The aim is to find, among 14 point defects in crystals that contain tantalum, one whose substitution energy is 3.367 eV to within 0.500 eV. Each candidate is calculated in turn with r2SCAN+D3(BJ)-ATM, using the unnamed code. Earlier calculations give the change in volume per atom of each candidate, listed below.

```
candidate  crystal structure                      defect  change in volume (%)
Ba2LaTaO6                R-3  Se-doped, cell of 30 atoms                 4.457
Ta2O5                   C2/c  Na-doped, cell of 28 atoms                 3.707
HfTaC2                  R-3m  Cl-doped, cell of 28 atoms                 3.413
TaW2Si6                 C2/m  Sc-doped, cell of 45 atoms                 0.662
TaMoTeS3                P3m1  In-doped, cell of 24 atoms                 2.645
LiTaO3                   R3c  Au-doped, cell of 70 atoms                -0.299
Ta4Ru3W               I4/mmm  Nb-doped, cell of 32 atoms                 0.021
Mg2TaN3                 C2/m  Sn-doped, cell of 36 atoms                 0.901
Ta4As3P                   C2  Sb-doped, cell of 32 atoms                 1.364
YTaO4                   P2/c  Sr-doped, cell of 24 atoms                 3.182
ScTaO4                  Pnc2  Hf-doped, cell of 24 atoms                 0.388
TaSiC2                  P3m1   N-doped, cell of 48 atoms                -0.458
TaAs                  I4_1md   V-doped, cell of 36 atoms                -0.644
TaW2Mo2N5               P3m1   C-doped, cell of 40 atoms                 0.057
```

Past results for point defects in crystals that contain tantalum point the way: a larger change in volume per atom has mostly come with a higher substitution energy, and the choice follows from that.

1. To start, we calculate C-doped TaW2Mo2N5 and get -0.282 eV.
2. Too low a value calls for a larger change in volume per atom. The candidate Sb-doped Ta4As3P, with 1.364 %, is calculated next and gives 1.827 eV.
3. A linear estimate based on the last two results gives a change in volume per atom of roughly 2.318 %. Among those left, In-doped TaMoTeS3 is closest at 2.645 %. Its result is 3.594 eV.

With that, the crystal we were after is found, after three runs.